**Search over biaxial strain in the (0001) plane for a target density of WSeS (P3m1)**

For WSeS (P3m1), I searched for the biaxial strain in the (0001) plane that brings the density to 8.378 g/cm³ ± 0.020 g/cm³. All runs used rev-vdW-DF2 in CP2K. Calculations can be carried out at 0, +0.8, +1.6 and +2.4 % and at no other setting.

I began with a run at +1.6 %, which gave 8.178 g/cm³. So far the result is too low. It is known that stretching a crystal usually lowers its density. On that basis I continued with 0 %, which gave 8.383 g/cm³. The result lies within the tolerance of the target, so no further runs are needed. I estimate by interpolation that exactly 8.378 g/cm³ is reached at about +0.039 %.